## A search among crystals of space group P4/mmm that contain platinum for a prescribed longitudinal speed of sound

Using LAMMPS 22 Jul 2025 at the EAM level, we calculate the longitudinal speed of sound of 12 crystals of space group P4/mmm that contain platinum one at a time until a value of 4.57 km/s, within 0.04 km/s, is found.

Previously computed values of the mean nearest-neighbour distance are collected for all candidates in the following table.

```
candidate   mean nearest-neighbour distance (Å)
Co9Ni2Pt                                  2.501
NiCu2Pt                                   2.524
Fe4Ni2PdPt                                2.563
Fe6CoPt                                   2.455
CuPt2W                                    2.693
FeCo6Pt                                   2.507
FeNiPdPt                                  2.591
Fe4Ni3Pt                                  2.511
Co2NiPt                                   2.547
Fe6AgPt                                   2.573
FePt                                      2.619
CoNiPt4                                   2.602
```

The choice of candidates is guided by the observation, from earlier results for crystals of space group P4/mmm that contain platinum, that a larger mean nearest-neighbour distance tends to coincide with a lower longitudinal speed of sound. The search starts with Co9Ni2Pt, yielding 5.05 km/s. As this exceeds the target, a crystal with a larger mean nearest-neighbour distance is chosen next: Fe4Ni2PdPt, with 2.563 Å, which gives 4.43 km/s. From a linear estimate through the last two points, the target should lie at a mean nearest-neighbour distance of approximately 2.549 Å. We therefore calculate Co2NiPt (2.547 Å), the nearest remaining candidate, obtaining 4.57 km/s. The target is reproduced within the tolerance, and this crystal is accordingly selected.